Calculations with PET-MAD-S 1.6, performed in UPET, are used to determine the share of F replaced by Cl at which the density of Cs2PtF6 (Fm-3m) equals 4.111 g/cm³ to within 0.020 g/cm³. Within this study, a crystal can be evaluated at 0, 16.7, 50, 83.3 and 100 % only.

Starting at 16.7 %, one obtains 4.969 g/cm³. As the result exceeds the target and its dependence on the setting is not yet known, a second point is taken at 50 %, which gives 4.428 g/cm³. According to a linear estimate based on the last two runs, the target should be met at about 70 %. At 83.3 %, the nearest setting that can be used, the result is 4.113 g/cm³. With 4.113 g/cm³ at 83.3 %, the target of 4.111 g/cm³ is met. The search required three runs.

The table that follows lists each of the runs described above, ordered as they were performed.

```
share replaced (%)  density (g/cm³)
16.7                          4.969
50                            4.428
83.3                          4.113
```